A bulk modulus of 178.05 GPa, within 6.00 GPa, is sought among 12 crystals of space group P4/mmm. The bulk modulus of each candidate is obtained separately from a WC calculation in SIESTA 5.4.2. For each candidate the mean nearest-neighbour distance is already known from earlier calculations, and these values are collected in the following table.

```
candidate,mean nearest-neighbour distance (Å)
MgPd,2.736
YScN2,2.343
Ba2ZrPbO6,2.272
Al2NiRu,2.539
SrCaPCl,2.858
LiPSe2,2.592
CsPbBr2Cl,3.122
InCu2Ag,2.734
Mg4SiGe,2.758
Cd2Rh,2.714
SrCa2PbO,2.651
PdPt,2.754
```

Earlier results for crystals of space group P4/mmm show that those with a larger mean nearest-neighbour distance mostly have a lower bulk modulus, and this guides the choice of candidates. Starting with Mg4SiGe, the calculation gives 57.64 GPa. Since the result lies below the target, the next candidate should have a smaller mean nearest-neighbour distance. The crystal YScN2, with 2.343 Å, gives 179.27 GPa. This result lies within the tolerance, and the crystal is the one sought.